The question is which pressure gives Ga2In2Te3Se (Fmm2) a volume per atom of 27.0 Å³, allowing a deviation of 0.2 Å³. I answer it with MACE 0.3.16, at the MACE-MPA-0 level. I can only run calculations at the following settings: 0, 1.5, 3, 4.5 and 6 GPa.

Beginning with 0 GPa, I get 30.5 Å³. So far the result is too high. It is known that pressure lowers the volume per atom. This points me to 3 GPa, and that run gives 27.6 Å³. The change was in the right direction but too small, so I take 4.5 GPa next and obtain 26.6 Å³. Since the settings 3 GPa and 4.5 GPa are adjacent and bracket 27.0 Å³ without either coming within the tolerance, no setting satisfies the target. I take 4.5 GPa, with 26.6 Å³, as the closest result. Linear interpolation between the two suggests about 3.9 GPa.